Search among crystals of four elements for a crystal with a prescribed formation energy

Among 12 crystals of four elements, we searched for one with a formation energy of -0.676 eV/atom, within 0.090 eV/atom, calculating one candidate at a time with GPAW 26.7.0 at the PBEsol level.

The following table collects the mean nearest-neighbour distances of the candidates, which are known from earlier calculations.

```
candidate	mean nearest-neighbour distance (Å)
BaSrBi4O12 (P2/m)	2.173
ZnIn4CdO8 (F-43m)	2.123
HfWSi2O8 (Imm2)	1.810
ZnAlGaSe4 (I-4)	2.419
CaZnGaPt (R3m)	2.644
Sr2FeBiO6 (Fm-3m)	2.107
AlSbAsP (Pmm2)	2.519
NiRu5Si3Ge3 (Imm2)	2.533
ZrHfGe2O8 (P422)	1.869
Y2GaInS6 (P-6m2)	2.514
Sr2RuBiO6 (Fm-3m)	2.168
MgZn3Cd4O8 (P1)	2.021
```

For crystals of four elements, earlier results indicate that the formation energy is mostly higher where the mean nearest-neighbour distance is larger. We use this to guide the choice. We began with Sr2FeBiO6, whose formation energy comes out as -1.890 eV/atom. The value lies below the target, and the next candidate, AlSbAsP, has a larger mean nearest-neighbour distance of 2.519 Å. It yields -0.054 eV/atom. On a linear estimate from the two most recent results, the target corresponds to a mean nearest-neighbour distance near 2.379 Å. The closest remaining candidate is ZnAlGaSe4, at 2.419 Å. Its result is -0.705 eV/atom. With this result, the search has found the crystal it was looking for, after three runs.